The question here is at which thickness of a hydrogen-capped film with (110) faces the band gap of SiGe (zinc blende) reaches 1.399 eV, to within 0.030 eV. We answer it with optB88-vdW calculations in SIESTA. The crystal structures were relaxed beforehand with r2SCAN. Only the settings 5.9, 7.9, 9.8 and 11.8 Å are available for runs.

The search begins with a run at 9.8 Å, giving 1.223 eV. That is too low, and a single run does not show which way to go, so a second run is made at 11.8 Å. It gives 1.124 eV. The result moved away from the target, so 7.9 Å, in the opposite direction, is next. It yields 1.388 eV. The result lies within the tolerance, which ends the search after three runs.